Which of the crystals that contain hafnium has the wanted volume per atom

Here I look among 11 crystals that contain hafnium for one with a volume per atom of 10.852 Å³ within 0.400 Å³, calculating each candidate in turn with PBE in CP2K 2026.2. Known in advance is the mean atomic mass of each candidate, as follows.

```
candidate      structure  mean atomic mass (u)
Hf4C3N              R-3m                 95.50
Ba2HfTiO6           P4mm                 59.70
HfPt3Si4              Pm                109.51
HfNbSiGe            Pmm2                 93.03
HfTi2NbSi8          Amm2                 49.32
HfTaC2            P6_3mc                 95.87
HfTiNO               R3m                 64.09
HfCuSb      half-Heusler                121.27
ZrHf           CsCl type                134.86
Hf5P4C              R-3m                102.84
HfSnO4              Cmmm                 60.20
```

Earlier results for crystals that contain hafnium show that those with a higher mean atomic mass mostly have a larger volume per atom. I use this to choose the next candidate. I start with Hf4C3N, whose volume per atom comes out as 12.166 Å³. The result is above the target. Next I try HfTiNO, whose mean atomic mass is lower (64.09 u), and obtain 10.869 Å³. With this I have found the crystal for the target of 10.852 Å³ after two runs.